## The mean nearest-neighbour distance of crystals that contain magnesium and a search for a chosen value

My aim was to find a crystal among 14 crystals that contain magnesium with a mean nearest-neighbour distance of 2.66 Å, allowing a deviation of 0.04 Å. Each candidate was calculated separately with PBEsol in VASP. For every candidate the mean atomic mass was known beforehand, as shown in the table.

```
candidate          structure  mean atomic mass (u)
Mg3CdH5F3               Amm2                  20.6
Mg2Ge5SnO8                Pm                  41.2
MgHg5Se3S3                Pm                 113.4
MgNiH3      cubic perovskite                  17.2
LiMg2Au              Heusler                  63.1
Mg2Te3O8                C2/c                  43.0
Mg4Ta2O9                  P3                  40.2
BaSrMgO3                Imm2                  49.5
BaMgCdTeO6             F-43m                  49.8
Mg3SeS2                 Immm                  36.0
MgAg3               P6_3/mmc                  87.0
Y2MgGeSb              Pmc2_1                  79.3
Mg2Sc3GaO8              R-3m                  27.2
MgPdSb          half-Heusler                  84.2
```

Earlier results for crystals that contain magnesium show that those with a higher mean atomic mass mostly have a larger mean nearest-neighbour distance. I used this to guide my choice.

I started with Mg2Ge5SnO8, which gave 1.97 Å. Since the result was below the target, I moved to a higher mean atomic mass and tried MgAg3 (87.0 u), which gave 2.87 Å. Using the last two results for a linear estimate, I expected the target at a mean atomic mass of about 76.3 u. Among the remaining crystals, Y2MgGeSb with 79.3 u was the nearest, and its result was 2.86 Å. This was too high, so I chose a crystal with a lower mean atomic mass next: LiMg2Au, whose mean atomic mass is 63.1 u. It gave 2.82 Å. Since the result was above the target, I moved to a lower mean atomic mass and tried BaMgCdTeO6 (49.8 u), which gave 2.11 Å. In the end, the search gave no crystal in the range I needed. My results and the search rule placed the wanted mean atomic mass between 49.8 u and 63.1 u, and none of the candidates still open to me has a value there. The nearest result I obtained belongs to LiMg2Au, with 2.82 Å.